Biaxial strain in the (001) plane needed for a given refractive index in V2MoO8 (Cmm2)

Which biaxial strain in the (001) plane gives V2MoO8 (Cmm2) a refractive index of 2.421, within 0.009? Runs with r2SCAN in the unnamed plane-wave code settle it. Calculations can be done at -2, -1, 0, +1 and +2 % and at no other setting.

At 0 % the result is 2.376. The value is below the target. With one run the direction is unknown, so a second run follows at -1 %. It gives 2.328. By a straight line through the last two points, the target lies at about +0.9 %. +1 % is the nearest setting and gives 2.421. The result lies within the tolerance, so no further run is needed.